Goal: find among 12 crystals of four elements a crystal whose band gap is 2.437 eV, within 0.100 eV. Each candidate was calculated separately with PW91 in GPAW 26.7.0. The structures used here had been relaxed beforehand with PBE.

The candidates and their already known mean atomic masses were as follows.

```
candidate   structure  mean atomic mass (u)
TiMoCS          P-6m2                    47
Li2TaVO6           R3                    34
AlGa5P2N4          Cm                    41
BaCu2PI          I4mm                    84
Pd3BiSbSe2       C2/m                   115
SiGeN2O            Cm                    29
InTl2SbS4       P-42c                    97
BaCaZr2O6        Pmm2                    46
Ba2TiSnO6        Amm2                    54
AlGa2InO6          Cm                    38
HfTaIn2Si2      P-3m1                   108
TiAlBi2O6      P4/mmm                    59
```

Earlier results for crystals of four elements showed that those with a higher mean atomic mass mostly have a smaller band gap. This guided the choice of candidates.

For AlGa5P2N4, the first candidate, the result was 0.000 eV.

This was too low, so a crystal with a lower mean atomic mass came next: SiGeN2O, whose mean atomic mass is 29 u. It gave 3.611 eV.

Joining the last two results by a straight line gave a mean atomic mass of about 33 u. We took Li2TaVO6, the nearest remaining candidate at 34 u, and got 2.465 eV.

So this was the crystal in question, found after three runs.